The aim is to find, among 11 crystals that contain nitrogen, one with an elastic constant C11 of 151 GPa within 10 GPa. Candidates are calculated one at a time with MACE-MPA-0 in MACE.

Values of formation energy from prior calculations are available for all candidates:

| candidate | formation energy (eV/atom) |
|---|---|
| HfW5N6 (P-31m) | −0.39 |
| ZrVN2 (P4/mmm) | −1.30 |
| Ti3V2CN4 (R-3m) | −1.34 |
| InBSbN (R3m) | 0.10 |
| TiAlN2 (P4/mmm) | −1.34 |
| YSc2InN4 (I4/mmm) | −1.28 |
| ZrTiWN3 (P3m1) | −1.16 |
| Zr2VN3 (P-3m1) | −1.45 |
| Y4AlN5 (R-3m) | −1.52 |
| Mg4VN4 (P-43m) | −0.45 |
| In4PN3 (P-43m) | 0.06 |

Previous calculations on crystals that contain nitrogen show a tendency for the elastic constant C11 to be lower when the formation energy is higher, and this informs the selection.

For the first candidate, HfW5N6, the elastic constant C11 is found to be 646 GPa.

This is too high, so a crystal with a higher formation energy is taken next: InBSbN, whose formation energy is 0.10 eV/atom. It gives 89 GPa.

A straight line through the last two results puts the target at a formation energy of about 0.05 eV/atom. Of the candidates left, In4PN3 comes nearest (0.06 eV/atom), and it gives 138 GPa.

The search ends here without a match. On the results so far and the rule guiding the search, the sought crystal should have a formation energy between −0.39 eV/atom and 0.06 eV/atom, but none of the untried candidates falls in that range. The nearest result was that of In4PN3, at 138 GPa.